## Determination of the pressure at which SrZrAl2O6 (R32) attains a prescribed change in volume per atom

For SrZrAl2O6 (R32), the pressure is sought at which the change in volume per atom equals -1.95 % within a tolerance of 0.20 %. The calculations are done with PBEsol in Quantum ESPRESSO 7.5. Calculations can be carried out only at the following settings: 4, 8, 12 and 16 GPa.

At 12 GPa, the first calculation yields -5.51 %.

The value is too low, but the direction in which to move is not yet known. A second run is therefore made at 4 GPa, giving -2.03 %.

The result at 4 GPa, -2.03 %, lies within the tolerance. The search therefore ends after two runs.